Among 10 crystals that contain aluminium, one with a band gap of 3.9 eV, within 0.1 eV, is sought. Calculations use PBEsol in Elk 10.4.9, for one candidate at a time. A separate relaxation with PBE gave the crystal structures used here.

The table below gives the known mean atomic mass of each candidate.

| candidate | structure | mean atomic mass (u) |
|---|---|---|
| Al2Pt | antifluorite | 83 |
| Al3Ir | P6_3/mmc | 68 |
| AlGaInAsP2 | Pmm2 | 58 |
| AlCu | P4/mmm | 45 |
| AlP | wurtzite | 29 |
| AlAs | zinc blende | 51 |
| AlN | wurtzite | 20 |
| AlRh | WC type | 65 |
| AlGaIn2As2P2 | Pm | 67 |
| Ti4Al2BiSb | Pmmm | 72 |

Earlier work on crystals that contain aluminium shows a trend. A higher mean atomic mass mostly comes with a smaller band gap. The next candidate is chosen with this in mind.

We start with AlCu. The calculated band gap is 0.0 eV.

The result is too low. We turn to a lower mean atomic mass and choose AlN (20 u). It yields 3.9 eV.

This is the crystal that was sought.